At which biaxial strain in the (0001) plane does the strain normal to the plane of HfSeS (P3m1) reach -0.22 %, within 0.04 %? We answer this with calculations using MACE-MPA-0+D3(BJ) in MACE. The runs are limited to -1, -0.5, +0.5 and +1 %.

The first setting tried is -1 %. It yields 0.37 %. The last result was too high. The next step follows from the fact that a crystal that is stretched in a plane usually gets thinner across it. We therefore try -0.5 %. The run gives 0.19 %. By a straight line through the last two points, the target lies at about +0.64 %. We run at +0.5 %, the nearest setting. This gives -0.19 %. The result agrees with -0.22 % within the tolerance. The search ends after three runs.